Of 15 crystals of space group C222_1, one is sought whose band gap is 1.03 eV, within 0.20 eV. Runs use PBE in CP2K, one candidate after another.

Below are the candidates and their already known mean atomic mass.

\begin{tabular}{lr}
\hline
candidate & mean atomic mass (u) \\
\hline
GeSnF4 & 44.56 \\
SiPbO4 & 49.88 \\
Li2CdSiO4 & 27.30 \\
TiSiO4 & 23.32 \\
GeO2 & 34.88 \\
Y3TaO7 & 50.88 \\
ZrSiO4 & 30.55 \\
BaTiO3 & 46.64 \\
SiCO4 & 17.35 \\
AlPO4 & 20.33 \\
Ga3AsP2 & 57.67 \\
CO2 & 14.67 \\
HfSiO4 & 45.10 \\
AlGaBAs3 & 55.38 \\
GaIn2As3 & 87.35 \\
\hline
\end{tabular}

In earlier results for crystals of space group C222_1, the band gap was mostly smaller where the mean atomic mass was higher. This rule, limited to crystals of space group C222_1, informs the selection.

First candidate: ZrSiO4. It gives 4.75 eV. Above the target, so the search moves to a higher mean atomic mass. Ga3AsP2, with 57.67 u, gives 0.98 eV. This is the crystal in question, and the search ends.